## What biaxial strain in the (0001) plane gives Ga3As2P (P3m1) the strain normal to the plane we want?

At which biaxial strain in the (0001) plane does the strain normal to the plane of Ga3As2P (P3m1) reach -0.5 %, give or take 0.1 %? Calculations with GFN1-xTB in tblite can answer that. Results can be obtained for -1.5, -0.75, +0.75 and +1.5 % and nothing in between.

We start at +1.5 % and get -0.9 %.

Physics gives a clear hint here, since a crystal that is stretched in a plane usually gets thinner across it. As the value so far is too low, the next step is +0.75 %, which yields -0.5 %. With this result inside the tolerance, the search is complete after two runs.